For Mg3BiSb (P3m1), the biaxial strain in the (0001) plane was sought at which the mean nearest-neighbour distance equalled 2.9353 Å to within 0.0020 Å. The mean nearest-neighbour distance was calculated with MACE-MPA-0 using MACE. Only the settings -1.6, -0.8, 0, +0.8 and +1.6 % were accessible to the calculations.

The search began at 0 %, where the result was 2.9472 Å. The current value was too high, and because stretching a crystal usually moves its atoms apart, the search turned to the side this implied. At −0.8 % the result was 2.9355 Å. This value satisfied the tolerance set for the target, and the search finished after two runs in total.